**Search over the biaxial strain in the (10-10) plane for a target minimum direct gap of SiO2 (P6_222)**

For SiO2 (P6_222), the biaxial strain in the (10-10) plane was varied to bring the minimum direct gap to 5.32 eV, within 0.01 eV. Each run was an rVV10 calculation in VASP 6.6.1. For the geometry, structures that had previously been relaxed with r2SCAN were used. We were able to run the calculations at -2, -1, 0, +1 and +2 % and at no other settings.

A first run was made at 0 %. It gave 5.48 eV. The value was above the target. Since one run could not show the direction, a second run was made at -1 %, which gave 5.54 eV. From a straight line through the two most recent runs, the target lay at about +2.7 %. The next run was made at +2 %, the nearest available setting, and gave 5.32 eV. The result was within the tolerance, and the search ended here after three runs.